The aim is to find the share of O replaced by N that gives Sr3Ti2O7 (I4/mmm) a lattice parameter a of 3.9386 Å, to within 0.0003 Å. We run calculations with PBE in Quantum ESPRESSO 7.5 to find it. The runs are limited to 0, 3.57, 7.14 and 14.29 %.

The first run is at 0 %. It gives 3.9350 Å. The search started at one end of the range, and the result was too low. That leaves only the settings on one side. I chose 7.14 % for the next run. The result was 3.9387 Å. This result is within the tolerance. The search took two runs in total.